At what share of Mo replaced by Hf does the formation energy of WMo3Se3S5 (Pm) reach -0.99 eV/atom, to within 0.01 eV/atom? This is answered with a series of PBE+D3(BJ) calculations in the unnamed code. Runs are possible at 0, 33.3, 66.7 and 100 % and at no other setting.

The first run, at 0 %, gives -0.87 eV/atom. The first run used a setting at the end of the available range, and its result was too high. Only settings on one side therefore remain, and the next to try is 33.3 %, which gives -0.93 eV/atom. Drawing a straight line through the two most recent points suggests about 67 %. The closest setting that can be used is 66.7 %, yielding -0.99 eV/atom. As this falls within the tolerance, the search is complete after three runs.

For reference, the runs are tabulated below in the sequence in which they were made.

```
share replaced (%)  formation energy (eV/atom)
0                                        -0.87
33.3                                     -0.93
66.7                                     -0.99
```